I want to find, among 10 crystals of space group P-31m, one with a formation energy of -0.50 eV/atom within 0.05 eV/atom. Each candidate is calculated separately with SevenNet-0 in SevenNet.

The table lists the mean atomic mass, which I already have for all candidates.

```
candidate   mean atomic mass (u)
TiNb2Mn3P6                    49
SrBi2Se6                     109
Ta6CN2                       125
Nb6CN2                        66
Li6TaNb2O6                    34
Hg2SnF6                       70
Li2SnF6                       27
V6CN2                         38
Nb2N                          67
Ag5Pb2O6                      81
```

Earlier results for crystals of space group P-31m show that those with a higher mean atomic mass mostly have a higher formation energy. I use this to choose the next candidate.

The first candidate is TiNb2Mn3P6. Its formation energy is -0.79 eV/atom. Too low. I move to a higher mean atomic mass and choose Nb6CN2 (66 u), which gives -0.71 eV/atom. A linear estimate from the last two results gives a mean atomic mass of about 111 u. The closest remaining candidate is SrBi2Se6 (109 u), which yields -0.50 eV/atom. The result is within the tolerance, so this is the crystal I wanted.